Target: a work function of 4.41 eV, tolerance 0.03 eV, among 9 films with (100) faces that contain silicon. The calculations use LDA in VASP 6.6.1 and treat one candidate at a time.

Earlier calculations give the mean nearest-neighbour distance of each candidate:

| candidate | crystal structure | film | mean nearest-neighbour distance (Å) |
|---|---|---|---|
| Ti2TaSi6(100) | – | 7 Å, Ta at the surface | 2.45 |
| CoPt2IrSi4(100) | – | 7 Å, Co at the surface | 2.26 |
| TiTaSi4(100) | Pmma | 5.3 Å | 2.46 |
| NiSi(100) | Pnma | 10.1 Å | 2.25 |
| Ru5Si3(100) | Pbam | 7.8 Å | 2.39 |
| MgAl2InSi2(100) | Pmn2_1 | 7.9 Å | 2.61 |
| CoNi2Si6(100) | Immm | 5.6 Å | 2.28 |
| TiSi2(100) | Fddd | 5.9 Å | 2.44 |
| SiPbO4(100) | Pmn2_1 | 9.0 Å | 1.81 |

For films with (100) faces that contain silicon, earlier results link a larger mean nearest-neighbour distance to a smaller work function in most cases. The search uses this to pick candidates. The search begins with CoPt2IrSi4(100), whose work function is 4.91 eV. That is too high, so the next candidate has a larger mean nearest-neighbour distance: Ru5Si3(100), at 2.39 Å. It gives 4.74 eV. The value is too high. Next comes Ti2TaSi6(100), with a larger mean nearest-neighbour distance of 2.45 Å, and it gives 4.40 eV. The value falls within the tolerance, which makes this the crystal the search looks for.